One of 8 crystals that contain magnesium is wanted whose effective electron mass is 0.110 mₑ within 0.020 mₑ. The effective electron mass comes from N12 runs in VASP, one crystal per run. The minimum direct gap of each candidate is known from earlier calculations:

```
candidate	structure	minimum direct gap (eV)
MgTiO3	R3c	3.555
MgHgS2	R-3m	2.121
MgZn5Se6	Pmm2	1.599
Mg2ZnCdO4	R-3m	2.049
MgCu2GeSe4	I-42m	0.308
MgZn5Te6	Pmm2	1.414
MgHgTe2	I-42d	0.802
MgSiO3	R3c	6.102
```

Among crystals that contain magnesium, a larger minimum direct gap has mostly gone with a larger effective electron mass in earlier results, and the search uses this.

1. Mg2ZnCdO4 comes first and gives 0.295 mₑ.
2. The value exceeds the target, so the next candidate has a smaller minimum direct gap. MgZn5Se6, at 1.599 eV, gives 0.122 mₑ.

This crystal matches the target value 0.110 mₑ, so the search stops after two runs.